This entry searches 12 crystals that contain nitrogen for a band gap of 3.91 eV within 0.20 eV, calculating one candidate at a time by HSE06@PBE in GPAW 26.7.0. Before these calculations I relaxed the crystal structures with a different method, r2SCAN. The table below gives the known mean atomic mass of all candidates.

| candidate | structure | mean atomic mass (u) |
|---|---|---|
| Hf2N2O | P-1 | 80.2 |
| AlGa4BN6 | P3m1 | 33.4 |
| SnH5CI3N2 | Amm2 | 45.4 |
| AlB2N3 | Cc | 15.1 |
| RbN3 | P4/mmm | 31.9 |
| Si5GeN8 | Cc | 23.2 |
| AlGaIn4N6 | P3 | 53.3 |
| MgSiN2 | Pna2_1 | 20.1 |
| MgZnIn2Si2N6 | P1 | 38.3 |
| Ga2InN3 | I-4m2 | 49.4 |
| TaSN | C2/m | 75.7 |
| KCSN | Pbcm | 24.3 |

Among crystals that contain nitrogen, a higher mean atomic mass has mostly gone with a smaller band gap in earlier results. I let this guide which candidate to try.

I start with MgZnIn2Si2N6 and obtain 3.06 eV. The result stays under the target, so the next candidate should have a lower mean atomic mass. For KCSN, with 24.3 u, I get 5.26 eV. On a straight line through the last two results the target lies at a mean atomic mass of about 32.9 u, so I go to AlGa4BN6, which comes nearest among the rest at 33.4 u. It yields 3.79 eV. The search is complete after three runs, since this is the crystal sought.